## Finding the pressure at which LaTi2BiO6 (P4/mmm) has the desired lattice parameter a

Calculations with LAK, run in VASP, are used to find the pressure that gives LaTi2BiO6 (P4/mmm) a lattice parameter a of 3.9511 Å within 0.0040 Å. Calculations are possible at 0, 4, 8 and 12 GPa and at no other settings.

The initial run at 0 GPa gives a value of 3.9781 Å.

As pressure usually shortens the lattice parameters, and the present result is too high, the setting 4 GPa lies on the appropriate side. Its run gives 3.9513 Å. This agrees with the target of 3.9511 Å within the tolerance. The search stops.